Which of 11 crystals of space group P-3m1 has a formation energy of −3.453 eV/atom, within 0.100 eV/atom? The formation energy is calculated for one candidate at a time with SevenNet-0 in SevenNet.

The candidates are listed below together with their mean atomic mass, which does not need to be calculated.

```
candidate  mean atomic mass (u)
VMnSb2                    87.35
HfTa2C3                   96.07
LaTiAl2O6                 33.67
Zr2GeO6                   39.01
LaY2Al3O9                 36.11
TiTa2C3                   74.30
ZrTa2C3                   81.53
Sc2O3                     27.58
LuYAl2O6                  41.38
NiAgSn2                  101.00
Y2S3                      54.80
```

Among crystals of space group P-3m1, a higher mean atomic mass has mostly gone with a higher formation energy in earlier results. This trend guides the choice of candidates.

The first crystal to be calculated is Zr2GeO6, and the result is −2.541 eV/atom.

Because the value is too high, the search turns to LaTiAl2O6, which has a lower mean atomic mass (33.67 u). The calculation gives −2.932 eV/atom.

Since the value is too high, a candidate with a lower mean atomic mass is chosen next. This is Sc2O3, whose mean atomic mass is 27.58 u, and its result is −3.466 eV/atom.

This value matches −3.453 eV/atom within the tolerance, so this crystal is the one that was looked for.